## The Grüneisen parameter of GaCuO2 (R-3m) as a function of pressure

The aim here is to find the pressure that gives GaCuO2 (R-3m) a Grüneisen parameter of 0.85, within 0.01. I ran the calculations with PET-OMAD-S in UPET. The available settings are 0, 5, 10, 15 and 20 GPa. No runs are possible between or beyond these values.

I started at 0 GPa, which gave 1.13. My first run used a setting at one end of the available range, and its value was already too high. That left only the settings on one side, so I ran 5 GPa next, which gave 1.01. A straight line through the last two runs reaches the target at about 11.7 GPa. The nearest setting available is 10 GPa, and it gave 0.98. Since the last step helped but fell short, I moved on to 20 GPa, which gave 0.85. Since this lies within the tolerance, no further runs were needed. The search took four runs in total.